Biaxial strain in the (001) plane as a means to set the effective hole mass of SiGeSn2O8 (P2/m)

The target is an effective hole mass of 2.6 mₑ ± 0.2 mₑ for SiGeSn2O8 (P2/m). The required biaxial strain in the (001) plane is found from PBE runs in GPAW 26.7.0. The calculations use structures previously relaxed with PBEsol. The accessible settings are restricted to 0, +1.5, +3 and +4.5 %.

At 0 %, the result is 1.4 mₑ.

Since the first run used an end setting and fell short, the remaining candidates lie on one side only. The next run, at +1.5 %, gives 1.6 mₑ.

The last step did not go far enough. The next run, at +3 %, gives 2.0 mₑ.

From a straight line through the last two points, the target lies near +5.3 %. The run at +4.5 %, closest to it, yields 3.1 mₑ.

No available setting reaches the target of 2.6 mₑ within tolerance. The results for the neighbours +3 % and +4.5 % lie on either side, with +4.5 % closest at 3.1 mₑ. A straight line between them meets the target at about +3.8 %.